The goal is a volume per atom of 18.981 Å³, within 0.050 Å³, for ZnS (zinc blende). The setting to adjust is the pressure, and each run uses Stillinger-Weber in LAMMPS 22 Jul 2025. For this exercise, the available settings are limited to 0, 2, 4 and 6 GPa.

The search begins at 2 GPa, which gives 19.321 Å³. So far the result is too high, and it is known that pressure lowers the volume per atom. The search therefore continues with 4 GPa and obtains 19.006 Å³. The target of 18.981 Å³ is now met within the tolerance, and the search is complete.